The aim is to find, among 8 point defects in crystals that contain aluminium, a crystal whose defect formation energy is 3.6 eV to within 0.2 eV. Candidates are calculated one after another using PBE in VASP. The maximum shift of a host atom of each candidate is known from earlier calculations and is listed below.

```
candidate  crystal structure                                                                               defect  max. shift of a host atom (Å)
ScAlCu2O4               P2/m                                           Cu vacancy (site 2 of 2), cell of 31 atoms                            0.2
AlGa2InO6                 Cm                                    In-on-Ga antisite (6-fold site), cell of 30 atoms                            0.2
Al2CoNi                 Imm2                                           Co vacancy (site 3 of 3), cell of 23 atoms                            0.1
Al2NiCu               P4/mmm                                                         Al vacancy, cell of 31 atoms                            0.2
AlGa2Sb3                P3m1                                           Ga vacancy (site 1 of 2), cell of 23 atoms                            0.3
YScAlN3                 C2/m                                           Sc vacancy (site 1 of 2), cell of 35 atoms                            0.2
Al4PN3                    Pm  Al vacancy (site 4 of 4), +1.5% biaxial strain in the (001) plane, cell of 31 atoms                            0.5
Al6GaBP8               P-42m                                  P vacancy (next to 3 Al and 1 Ga), cell of 31 atoms                            0.4
```

The selection is guided by a trend seen in earlier results for point defects in crystals that contain aluminium: those with a larger maximum shift of a host atom tend to have a higher defect formation energy.

The Al vacancy in Al2NiCu is calculated first. Its defect formation energy is 1.6 eV. The value lies below the target. Moving to a larger maximum shift of a host atom, the next choice is the Ga vacancy in AlGa2Sb3 (maximum shift of a host atom: 0.3 Å), with the result 2.0 eV. Since the value falls short of the target, the next candidate has a larger maximum shift of a host atom. This is the P vacancy in Al6GaBP8 (0.4 Å), which yields 3.6 eV. This candidate satisfies the target within the tolerance, which completes the search after three runs.